Let's find a crystal among 10 crystals that contain bismuth whose mean nearest-neighbour distance is 2.531 Å, within 0.040 Å. We run VASP 6.6.1 with r2SCAN on one candidate at a time.

For every candidate we already know the mean atomic mass, listed below.

| candidate | structure | mean atomic mass (u) |
|---|---|---|
| Ag3Bi2SbSe6 | P-3m1 | 111.43 |
| TaPb2BiO6 | P4/mmm | 90.03 |
| CaPbBi2 | P4/mmm | 166.31 |
| YBi2 | Cmcm | 168.96 |
| Nb12BiSb3 | Fm-3 | 105.57 |
| BiSI | Pnma | 122.65 |
| Ga4BiSb3 | P-43m | 106.64 |
| AgBiO2 | R-3m | 87.21 |
| Sr2TaBiO6 | R-3 | 66.12 |
| Li2BiAsO6 | P4/m | 39.38 |

Earlier results give a useful rule for crystals that contain bismuth: where the mean atomic mass is higher, the mean nearest-neighbour distance is mostly larger as well. We let this guide the choice. First up is CaPbBi2, with a mean nearest-neighbour distance of 3.463 Å. The result exceeds the target, so a lower mean atomic mass is needed. AgBiO2 has 87.21 u and gives 2.141 Å. Linearly, the last two results point to a mean atomic mass near 110.55 u. The closest candidate still open is Ag3Bi2SbSe6 at 111.43 u, which gives 2.883 Å. From the last two results, a straight line says we need a mean atomic mass of roughly 99.94 u. Among the remaining crystals, Nb12BiSb3 is nearest with 105.57 u. Its result is 2.716 Å. Too high. TaPb2BiO6, whose mean atomic mass is 90.03 u, is lower in mean atomic mass and gives 2.223 Å. Here is where the search stops. The rule that guided us, together with everything computed so far, puts the mean atomic mass we need somewhere between 90.03 u and 105.57 u, and none of the remaining candidates lies in that range. The nearest result came from Nb12BiSb3, with 2.716 Å, compared with the target of 2.531 Å.